## Finding the shear strain between [11-20] and [1-100] that gives SnSe2 (CdI2 type) the band gap we want

For SnSe2 (CdI2 type), we look for the shear strain between [11-20] and [1-100] that brings the band gap to 0.497 eV, within 0.010 eV. Each run uses r2SCAN+rVV10 in VASP 6.6.1. Before these calculations, we relax the crystal structures with a different method, PBE+D3(BJ). We can only run calculations at 0, +2.25, +4.5 and +6.75 %, so those are the settings we have to work with.

We begin with 0 %, which gives 0.588 eV.

Starting at an end of the range, we get a value that is too high. That leaves one direction to search in. +4.5 % comes next and gives 0.403 eV.

We take a linear estimate through the last two runs: about +2.2 %. The nearest available setting, +2.25 %, gives 0.502 eV.

At +2.25 % we get 0.502 eV, which meets the target of 0.497 eV, after three runs in all.